Mn2NiAuSb2 (R3m): reaching a target volume per atom by varying the pressure

Question: at which pressure does the volume per atom of Mn2NiAuSb2 (R3m) reach 18.55 Å³, within 0.08 Å³? Calculations with PET-OMat-S in UPET answer it. Runs are available only at 0, 2, 4, 6 and 8 GPa.

At 0 GPa, the first run gives 19.75 Å³.
The value is too high, and pressure lowers the volume per atom. So 4 GPa comes next. It gives 18.91 Å³.
The last two runs, joined by a straight line, point to about 5.7 GPa. The closest available setting is 6 GPa, which gives 18.55 Å³.
That is close enough to 18.55 Å³. Search done after three runs.